The task: among 11 crystals that contain indium, find one with a band gap of 1.7 eV, within 0.1 eV. Each candidate is calculated in turn with PBE+D3 in CP2K. Before these calculations, the crystal structures had been relaxed with another method, PBEsol. Each candidate comes with a known mean atomic mass:

| candidate | mean atomic mass (u) |
|---|---|
| Al2GaInSb4 (Amm2) | 91 |
| AlInO3 (P6_3/mmc) | 38 |
| InBSbAs (Pmm2) | 81 |
| Al4Ga3InAs2P6 (Pm) | 48 |
| InAlN2 (Pna2_1) | 42 |
| GaInSbN (Pmn2_1) | 80 |
| In5As2P3 (I-4m2) | 82 |
| KNa3Al2In2 (P-4m2) | 49 |
| GaInSb2 (P3m1) | 107 |
| Al2GaIn3N6 (Cm) | 46 |
| GaIn5As2P4 (P1) | 76 |

Earlier results for crystals that contain indium show a trend. Those with a higher mean atomic mass mostly have a smaller band gap. This guides the choice.

For Al2GaInSb4, the first candidate, the calculation gives 0.2 eV. Below target, so the search turns to a lower mean atomic mass. Al2GaIn3N6 has 46 u and gives 0.7 eV. The value is below the target. Next is AlInO3, with a lower mean atomic mass of 38 u. It gives 2.3 eV. Draw a straight line through the last two results. It reaches the target near a mean atomic mass of 41 u. The closest remaining candidate is InAlN2 (42 u), which gives 1.7 eV. It meets the tolerance. This crystal is the answer, found after four runs.